Finding the strain along [001] under uniaxial stress at which In4AsN3 (P-43m) reaches a target transverse strain

Using Quantum ESPRESSO 7.5 with PBE, we search for the strain along [001] under uniaxial stress that gives In4AsN3 (P-43m) a transverse strain of 0.6 %, accepting any result within 0.1 % of this value. Only the settings -1.5, -0.75, +0.75 and +1.5 % are admissible in the runs, which means that the search proceeds over these values alone.

At -0.75 %, the starting point of the search, the result is 0.3 %.

As the current result is too low and a crystal that is stretched in one direction usually shrinks across it, the search continues on the side this indicates, with -1.5 %. That run gives 0.6 %. That is close enough to the target, so the search stops at this point, having taken two runs.